In search of the right biaxial strain in the (0001) plane: the maximum zone-centre phonon frequency without LO shift of MgZnO2 (P3m1)

The aim here is to find the biaxial strain in the (0001) plane at which MgZnO2 (P3m1) attains a maximum zone-centre phonon frequency without LO shift of 488.7 cm⁻¹, to within 2.0 cm⁻¹. The answer comes from calculations with PBE, run in the unnamed code. Within this study, a crystal can be computed at -1.5, 0, +1.5 and +3 % only.

Starting at 0 % gives a value of 512.4 cm⁻¹. Too high, then, though one run cannot tell which way to adjust. A second run at -1.5 % produces 525.0 cm⁻¹.

A straight line through the last two runs reaches the target at about +2.8 %. The nearest available setting is +3 %, which gives 489.6 cm⁻¹. That meets the target: at +3 %, the value is 489.6 cm⁻¹, and the search ends after three runs.